The question was which of 14 crystals that contain aluminium has a formation energy of −0.63 eV/atom, within 0.10 eV/atom. I calculated the formation energy one candidate at a time with PBE in CP2K 2026.2. From calculations done before, the mean nearest-neighbour distance of each candidate is as follows:

| candidate | mean nearest-neighbour distance (Å) |
|---|---|
| YSc4AlIn2N8 (Pm) | 2.218 |
| Sc2AlGaO6 (R3) | 1.964 |
| YAlIn2N4 (Pm) | 2.063 |
| Al5Sb2As2P (Imm2) | 2.487 |
| SrAlGeH (P3m1) | 2.137 |
| AlIn4As3P2 (R3m) | 2.579 |
| ZnAl2PbO6 (P-6m2) | 2.033 |
| ScAlGa2O6 (P4/mmm) | 2.015 |
| MgZnAl4Se8 (F-43m) | 2.553 |
| Al2Pd (antifluorite) | 2.579 |
| AlCo2Ru (Heusler) | 2.536 |
| TiAlO3 (R3c) | 1.915 |
| Al3Au (P6_3/mmc) | 2.618 |
| Al3Ga2As3N2 (Cm) | 2.127 |

The guide here was a trend from earlier results for crystals that contain aluminium, in which a larger mean nearest-neighbour distance mostly comes with a higher formation energy.

First up was SrAlGeH, with a result of −0.50 eV/atom. To bring the value down, I chose Al3Ga2As3N2, with a smaller mean nearest-neighbour distance of 2.127 Å, and it gave −0.45 eV/atom. With Al3Ga2As3N2, the value went the wrong way despite the rule of thumb. The mean nearest-neighbour distance evidently isn't the whole story. With the result too high, YAlIn2N4 came next because of its smaller mean nearest-neighbour distance (2.063 Å). It gave −0.60 eV/atom. That matches the target of −0.63 eV/atom, so the search among the crystals ended here after three runs.